**Biaxial strain in the (110) plane required for a target density in TlCl (rock salt)**

The aim is to find the biaxial strain in the (110) plane at which TlCl (rock salt) has a density of 6.22 g/cm³, to within 0.01 g/cm³. Calculations were performed with PBEsol using VASP 6.6.1. Results exist for the settings -2, -1, 0, +1 and +2 % only. Intermediate settings were not computed.

Starting at 0 %, the value obtained is 6.28 g/cm³. As stretching a crystal usually lowers its density, and the value obtained so far was too high, the search continued with +1 %. The result was 6.22 g/cm³. As the result falls within the tolerance, the search is complete.